**Band gap of Zr2SiPbO8 (I-4m2) tuned by strain along [001] under uniaxial stress**

Goal: a band gap of 2.032 eV (within 0.010 eV) for Zr2SiPbO8 (I-4m2), to be reached by adjusting the strain along [001] under uniaxial stress. All runs used PBE in SIESTA. The calculations started from structures already relaxed with PBEsol. Only the settings 0, +0.8, +1.6 and +2.4 % were available for runs.

The first run, at 0 %, gave 2.232 eV. The first run had used a setting at one end of the range, and its result was too high. Only settings on one side were left, so +1.6 % came next. It gave 2.101 eV. The last two results, joined by a straight line, put the target near +2.44 %. The next run was at +2.4 %, the closest available, and gave 2.032 eV. That met the target within the tolerance. The search was closed after three runs.